We wish to know the strain along [1-100] under uniaxial stress at which the transverse strain of ZrWMo4N6 (P3m1) comes to -0.686 %, give or take 0.090 %. Calculations with CHGNet 0.3.0, carried out in the chgnet package, will settle the question. It should be borne in mind that the computations are limited to -3, -1.5, +1.5 and +3 %.

The opening run is made at +1.5 %, and it returns -0.487 %.

It is known that a crystal that is stretched in one direction usually shrinks across it. With the present result too high, that points us towards +3 %, and the calculation there gives -0.943 %. The neighbouring settings +1.5 % and +3 % give results on either side of the target of -0.686 %, and neither is within the tolerance. Of the two, +1.5 % comes closer, with -0.487 %. If the result varied linearly between them, the target would be reached at about +2.2 %.